This search aimed to find, among 14 crystals of space group I4/mmm that contain nitrogen, one whose density came within 0.20 g/cm³ of 9.11 g/cm³. Each candidate was calculated in turn with PET-OMat-S using UPET. The table below gives the mean atomic mass of every candidate, which was known beforehand.

| candidate | mean atomic mass (u) |
|---|---|
| NaAg2BN2 | 46 |
| Zr2Nb2N3 | 59 |
| Zr2AlN3 | 42 |
| Y2InN3 | 56 |
| Ti2Nb2CN3 | 42 |
| Y2AlN3 | 41 |
| ZrMo2CN2 | 54 |
| HfV2CN2 | 53 |
| Co5Pd3N2 | 64 |
| Ba2BeN2 | 62 |
| Hf4NbN5 | 88 |
| Hf2TiVN4 | 64 |
| Y2GaN3 | 48 |
| Hf2TiN2O | 75 |

For crystals of space group I4/mmm that contain nitrogen, a higher mean atomic mass had mostly coincided with a higher density in earlier results, so candidates were selected with this in mind.

The first candidate was Y2InN3, whose density came out as 6.49 g/cm³.

As the result lay below the target, Hf2TiN2O was taken next for its higher mean atomic mass of 75 u, and it gave 11.15 g/cm³.

The value exceeded the target, and Co5Pd3N2, whose mean atomic mass of 64 u was lower, was calculated next. It gave 9.23 g/cm³.

With this result the crystal being looked for had been found, after three runs.